## Finding the pressure that gives Be (diamond) a chosen density

At what pressure does the density of Be (diamond) reach 1.18 g/cm³, within 0.01 g/cm³? We answer this with calculations using PBE in the unnamed code. Only the following settings are available for runs: -2, -1, 0, 0.3, 0.7, 1.5, 3, 5, 7.5 and 10 GPa.

The first run, at −2 GPa, gives 0.97 g/cm³. Because pressure raises the density, a result that is too low points toward 0 GPa. Running at 0 GPa, we obtain 1.02 g/cm³.

From a straight line through the last two points we estimate 6.40 GPa. The closest setting available is 7.5 GPa, giving 1.17 g/cm³. This result is close enough to the target of 1.18 g/cm³, and we stop here after three runs.